Choosing among crystals of space group P-6m2 to match a set density of states near the Fermi level

This page records a search among 15 crystals of space group P-6m2 for a density of states near the Fermi level of 0.91 states/eV per atom, with a tolerance of 0.04 states/eV per atom. Each candidate is calculated in turn with SCAN in VASP. Structures were not relaxed in these runs but taken from a prior relaxation with r2SCAN.

We already have the mean atomic mass for all the candidates. It is given in the table below.

| candidate | mean atomic mass (u) |
|---|---|
| Al6CoPt | 52 |
| Cu7Ag | 69 |
| W2Mo3N5 | 73 |
| Ti2Ta2VN5 | 58 |
| Pt4SiGe | 147 |
| InCo4Bi | 93 |
| Ta2NbWC4 | 86 |
| Al6CoNi | 35 |
| TaCo6Mo | 79 |
| Al2CdSnO6 | 38 |
| HfRuWC | 119 |
| Na4SrCS | 32 |
| Ga2CdSnO6 | 47 |
| Ti9Nb | 52 |
| In2CdSnO6 | 56 |

The choice is guided by earlier results for crystals of space group P-6m2, in which candidates with a higher mean atomic mass mostly have a higher density of states near the Fermi level.

1. For Al6CoPt, the first candidate, the calculated density of states near the Fermi level is 0.34 states/eV per atom.
2. The value falls short of the target, which points to a higher mean atomic mass. The next candidate is InCo4Bi, with 93 u, giving 1.18 states/eV per atom.
3. From a straight line through the last two results, the mean atomic mass we want is about 80 u. The nearest remaining candidate is TaCo6Mo (79 u), giving 0.91 states/eV per atom.

That matches the target of 0.91 states/eV per atom, and the search stops after three runs.